## Finding the biaxial strain in the (001) plane that gives LaZr3Si4 (Pm) a target volume per atom

We want to find the biaxial strain in the (001) plane at which LaZr3Si4 (Pm) has a volume per atom of 19.453 Å³, to within 0.020 Å³, using r2SCAN in VASP 6.6.1. Because runs can only be done at -2.25, -1.5, -0.75 and 0 %, the question has to be settled at one of these settings.

Starting from 0 %, the result is 19.609 Å³.

Our current value is too high. Physics points the way here: stretching a crystal usually gives it more volume. Following that, we moved to -1.5 % and obtained 19.305 Å³.

A straight line through the last two runs reaches the target at about -0.77 %. The nearest available setting is -0.75 %, and it gives 19.455 Å³.

At -0.75 % we obtain 19.455 Å³, close enough to 19.453 Å³, and the search stops after three runs.

Below, each run mentioned in the text appears once, in the same order as it was made.

```
strain (%),volume per atom (Å³)
0,19.609
-1.5,19.305
-0.75,19.455
```